The question addressed here is at which biaxial strain in the (001) plane the density of La2Ti2O7 (Cmc2_1) reaches 5.600 g/cm³, within 0.009 g/cm³, and it is answered by PET-MAD-S 1.6 calculations in UPET. Calculations are available only at 0, +1, +2 and +3 %, so the answer can be given only in terms of these settings.

The search begins at 0 %, where the calculation yields 5.794 g/cm³. The value obtained so far is too high, and since stretching a crystal usually lowers its density, the next run was placed at +1 %, which gave 5.734 g/cm³.

Drawing a straight line through the two most recent runs places the target at roughly +3.2 %, so the next run is made at the nearest available setting, +3 %, and gives 5.606 g/cm³. Since this agrees with the target of 5.600 g/cm³ within the tolerance, no further runs are needed.